Searching crystals that contain oxygen for a chosen density of states near the Fermi level

We have 11 crystals that contain oxygen and want one with a density of states near the Fermi level of 0.311 states/eV per atom, within 0.020 states/eV per atom. The density of states near the Fermi level is calculated for one candidate at a time, with optB86b-vdW using VASP. The crystal structures were relaxed beforehand with PBEsol, a different method from the one used for these values. We start from the mean atomic mass, which is known for all candidates. It is listed here:

```
candidate                 mean atomic mass (u)
NaScRu2O6 (I-42m)                         36.6
NbO2 (rutile)                             41.6
Fe2O3 (R-3c)                              31.9
La2NiO4 (I4/mmm)                          57.2
Sr2TiNbO6 (P4/mmm)                        41.2
TiNbPb2O6 (Amm2)                          65.1
Sr2NbBiO6 (P4/mmm)                        57.3
NaMoSO (R3m)                              41.7
NaTiO2 (R-3m)                             25.7
LaVO3 (cubic perovskite)                  47.6
AlFeBi2O6 (P4/mmm)                        59.7
```

The choice is guided by earlier results for crystals that contain oxygen. In these, a higher mean atomic mass mostly comes with a lower density of states near the Fermi level.

Our first choice is La2NiO4, and its density of states near the Fermi level turns out to be 0.424 states/eV per atom.

Too high. TiNbPb2O6, with a higher mean atomic mass of 65.1 u, comes next. It yields 0.278 states/eV per atom.

A linear estimate from the two most recent results suggests a mean atomic mass of roughly 63.3 u. The closest candidate left is AlFeBi2O6, at 59.7 u, which yields 0.308 states/eV per atom.

This crystal therefore meets the target, and the search stops after three runs.